For ZrN (NiAs type), which biaxial strain in the (11-20) plane gives a volume per atom of 11.81 Å³ within 0.01 Å³? Calculations with r2SCAN in VASP 6.6.1 answer this. We can run at -1.5, -1, -0.5 and 0 % and at no other setting.

Start at 0 %. Result: 12.07 Å³.

Current result: too high. From physics, stretching a crystal usually gives it more volume. So the search moves to −0.5 %. Result: 11.98 Å³.

The last two points, joined by a straight line, hit the target near −1.44 %. Next run: −1.5 %. Result: 11.81 Å³.

The target was 11.81 Å³. This result is within the tolerance, so the search stops.